Finding a suitable mean nearest-neighbour distance among crystals that contain platinum

The task is to find, among 14 crystals that contain platinum, a crystal whose mean nearest-neighbour distance is 2.7834 Å, to within 0.0200 Å. Each candidate is calculated in turn with r2SCAN in the unnamed code. The mean atomic mass is already known for every candidate and is listed in the table below.

<table>
<tr><th>candidate</th><th>structure</th><th>mean atomic mass (u)</th></tr>
<tr><td>Al6NiCuPt2</td><td>P3m1</td><td>67.43</td></tr>
<tr><td>PtBi</td><td>NiAs type</td><td>202.03</td></tr>
<tr><td>FePt3</td><td>P4/mmm</td><td>160.27</td></tr>
<tr><td>TaPt</td><td>P4/mmm</td><td>188.01</td></tr>
<tr><td>Pd2Pt7</td><td>P-31m</td><td>175.38</td></tr>
<tr><td>PtRh3</td><td>Cu3Au type</td><td>125.95</td></tr>
<tr><td>Mn3Pt</td><td>P6_3/mmc</td><td>89.97</td></tr>
<tr><td>PdPt</td><td>R-3m</td><td>150.75</td></tr>
<tr><td>BaPtSi3</td><td>I4mm</td><td>83.33</td></tr>
<tr><td>AlInPt6</td><td>P4/mmm</td><td>164.04</td></tr>
<tr><td>Pt4B</td><td>R-3m</td><td>158.23</td></tr>
<tr><td>Au3Pt</td><td>Cu3Au type</td><td>196.50</td></tr>
<tr><td>Ni2PtRu3</td><td>Pmma</td><td>102.61</td></tr>
<tr><td>PtSn</td><td>NiAs type</td><td>156.90</td></tr>
</table>

Among crystals that contain platinum, earlier results show a general pattern: where the mean atomic mass is higher, the mean nearest-neighbour distance is mostly larger as well. This helps guide the search.

The first candidate is Pt4B, with a mean nearest-neighbour distance of 2.2676 Å. Below the target: a higher mean atomic mass is needed, and PtBi, at 202.03 u, gives 2.8262 Å. A linear estimate from the two most recent results suggests a mean atomic mass of roughly 198.67 u. The closest candidate left is Au3Pt, at 196.50 u, which yields 2.8807 Å. Au3Pt does not behave as the rule of thumb predicts, since its result moved away from the target. So other factors besides the mean atomic mass play a part, and the search continues. We continue with AlInPt6, whose mean atomic mass is lower at 164.04 u, because the last result is too high. This yields 2.7451 Å. A straight line through the last two results puts the target at a mean atomic mass of about 173.21 u. Of the remaining candidates, Pd2Pt7 comes nearest, with 175.38 u, and gives 2.7704 Å. With this result the search ends: this crystal is the one that was looked for.